Crystals that contain cadmium: identification of a crystal with a target net spin moment per atom

To identify a crystal with a net spin moment per atom of 0.75 μB (tolerance 0.03 μB) among 11 crystals that contain cadmium, candidates were calculated sequentially with LDA in VASP. Values of density of states near the Fermi level for each candidate, from earlier calculations, are listed below.

```
candidate   structure  DOS within 0.2 eV of the Fermi level (states/eV per atom)
CdCo           P6/mmm                                                      0.969
CdCoO2         P4/nmm                                                      0.986
ErCd        CsCl type                                                      5.352
BaVCdO4          I4mm                                                      0.435
LaDyZnCd        F-43m                                                      3.828
TmCd        CsCl type                                                      5.297
LiCdCo4Au2       Pmmm                                                      1.222
Mn3Cd2Fe3       P-6m2                                                      1.138
MnCdSb2S2          Pm                                                      0.485
MnCdTeSe         R-3m                                                      0.511
Sm2YZn4Cd        R-3m                                                      2.448
```

For crystals that contain cadmium, earlier results indicate that a higher density of states near the Fermi level mostly goes with a larger net spin moment per atom. The next candidate is chosen on this basis.

The first candidate is CdCo. Its net spin moment per atom comes out as 0.61 μB.

Too low. Moving to a higher density of states near the Fermi level, the next run is LiCdCo4Au2 (density of states near the Fermi level 1.222 states/eV per atom), with a result of 0.75 μB.

The crystal therefore matches the target, and no further candidates are needed.